# Tuning the volume per atom of Ga8Se5S3 (P3m1) through the pressure

To find the pressure at which Ga8Se5S3 (P3m1) attains a volume per atom of 23.764 Å³, within 0.060 Å³, we performed a series of rVV10 calculations with the unnamed plane-wave code. Since runs are possible only at 0, 0.5, 1 and 2 GPa, the answer is restricted to these values.

The search started from 0 GPa, which gives a value of 24.447 Å³.

It is known that pressure lowers the volume per atom. As the current result was too high, this pointed to 1 GPa as the next setting, and the run there gave 23.733 Å³.

This value lies within the tolerance, so the search was complete after two runs.